Here is the question. Which of these 8 crystals that contain selenium has a Debye temperature of 165.56 K, within 5.00 K? We calculate the Debye temperature one candidate at a time, with PBEsol in the unnamed plane-wave code.

We start from what earlier calculations give us. That is the volume per atom of every candidate, listed below.

| candidate | structure | volume per atom (Å³) |
|---|---|---|
| Cd6SeS5 | P31m | 25.245 |
| SnSe2 | Pbca | 28.289 |
| Mg3ZnSe4 | P-43m | 25.179 |
| MgCuAgSiSe4 | I-4 | 22.983 |
| Zn2In2Se3S | P4/mmm | 20.688 |
| Mg5SeS4 | C2/m | 17.955 |
| In3AgAs2Se2 | P-4m2 | 27.790 |
| Zn4CdTeSe4 | Imm2 | 24.479 |

Here is a rule of thumb for crystals that contain selenium. When the volume per atom is larger, the Debye temperature is mostly lower. Earlier results support this, and we use it to choose. The search begins with Zn4CdTeSe4. Its Debye temperature is 238.16 K. The value is above the target. Next comes a crystal with a larger volume per atom: In3AgAs2Se2, at 27.790 Å³. Its result is 202.31 K. The result is too high, so the next volume per atom should be larger. SnSe2 has 28.289 Å³. It gives 87.55 K. Start with the rule that guided the search. Combined with our results, it says the volume per atom should lie between 27.790 Å³ and 28.289 Å³. Then compare that with the candidates still untried. There is no overlap. The nearest we came was 202.31 K, for In3AgAs2Se2. So we stop here without finding the crystal we wanted.